Selection of crystals that contain niobium by density of states near the Fermi level

The aim is to identify, among 12 crystals that contain niobium, a crystal whose density of states near the Fermi level is 0.876 states/eV per atom within 0.030 states/eV per atom. Calculations with PBE in SIESTA 5.4.2 are performed on one candidate at a time. The crystal structures used in these calculations had previously been relaxed with LDA.

The candidates and their known values of the mean atomic mass are presented in the following table.

| candidate | mean atomic mass (u) |
|---|---|
| Ta5Nb (Cmmm) | 166.3 |
| SrTaNb2O6 (Amm2) | 55.0 |
| TiNbCo6 (P4/mmm) | 61.8 |
| Nb2Cr2CN (P4mm) | 52.6 |
| NbWB2 (Amm2) | 74.6 |
| NbSiC2 (P6_3mc) | 36.3 |
| Nb2S5 (I4/mmm) | 49.4 |
| NbCo6Mo (P4/mmm) | 67.8 |
| Nb2W2Mo (C2/m) | 129.9 |
| NbMo5 (Cmmm) | 95.4 |
| Hf4Nb (P-3m1) | 161.4 |
| Nb3Cr2N5 (P-6m2) | 45.3 |

For crystals that contain niobium, the mean atomic mass and the density of states near the Fermi level have been found to rise together in most cases, which informs the selection of the next candidate.

Starting with Nb3Cr2N5, the calculated density of states near the Fermi level amounts to 0.419 states/eV per atom. This result is too low, so a crystal with a higher mean atomic mass is taken next: NbMo5, whose mean atomic mass is 95.4 u. It gives 0.523 states/eV per atom. As the result is too low, Hf4Nb is chosen next, its mean atomic mass of 161.4 u being higher. It produces 0.863 states/eV per atom. The target is reached with Hf4Nb, at 0.863 states/eV per atom, after three runs in total.